## Crystals of three elements: search for a crystal with the required maximum zone-centre phonon frequency without LO shift

Calculations with SevenNet-0 in SevenNet were run one candidate at a time to find which of 12 crystals of three elements gives a maximum zone-centre phonon frequency without LO shift of 273.9 cm⁻¹ within 30.0 cm⁻¹.

Known values of the mean atomic mass for the candidates are tabulated below.

| candidate | structure | mean atomic mass (u) |
|---|---|---|
| MgHgBi | P4/nmm | 145 |
| Ti5SnAs6 | C2/m | 67 |
| K4TeO5 | P-1 | 36 |
| Zn3Pt10Sn3 | Amm2 | 156 |
| Fe4Ni5Pt | P2/m | 71 |
| ScTaO4 | Cmc2_1 | 48 |
| SiPbC2 | R3m | 65 |
| Nb3VO8 | P2/m | 38 |
| TaVSi4 | C2/m | 57 |
| SnSiO4 | P-3m1 | 35 |
| KLiS2 | P6_3/mmc | 28 |
| Pt4Si3Ge | Pmc2_1 | 117 |

Previous results for crystals of three elements had shown that a higher mean atomic mass was mostly accompanied by a lower maximum zone-centre phonon frequency without LO shift, and the next pick was based on this. SnSiO4 was calculated first. Its maximum zone-centre phonon frequency without LO shift came out at 1128.0 cm⁻¹. Too high. The next candidate, Zn3Pt10Sn3, had a higher mean atomic mass (156 u) and gave 177.5 cm⁻¹. A straight line through the last two results put the target at a mean atomic mass of about 144 u. Of the remaining candidates, MgHgBi came nearest (145 u) and gave 190.4 cm⁻¹. A linear estimate from the last two results placed the target near a mean atomic mass of 74 u. The closest remaining candidate, Fe4Ni5Pt at 71 u, returned 277.1 cm⁻¹. The requirement was met, and no further crystals were examined.